The minimum direct gap of La2ScAlO6 (R-3) as a function of biaxial strain in the (0001) plane

We want to find the biaxial strain in the (0001) plane at which La2ScAlO6 (R-3) has a minimum direct gap of 4.25 eV, to within 0.01 eV. The calculations use PBE in VASP. In this set of calculations, runs are possible at -0.8, 0, +0.8 and +1.6 % and nowhere in between.

Our first calculation is at 0 %, and it gives 4.33 eV. The value is too high, and one run alone does not show the direction, so we add a run at +1.6 %. Result: 4.16 eV. The last two runs, joined by a straight line, point to roughly +0.75 %. We take +0.8 %, the nearest option, which gives 4.25 eV. That is within the tolerance, so the search ends here after three runs.